Let me now determine at which biaxial strain in the (10-10) plane the density of AlGaO3 (R32) equals 5.183 g/cm³ to within 0.010 g/cm³. I calculate it with PBE+SOC, running the unnamed code. Keep in mind that the only settings I am able to compute are -3.6, -2.4, -1.2 and 0 %.

The first run, at 0 %, gives 5.111 g/cm³.

The value so far is too low. Since stretching a crystal usually lowers its density, I move to -1.2 %, which gives 5.189 g/cm³. The result lies within the tolerance of the target, so I am done after two runs.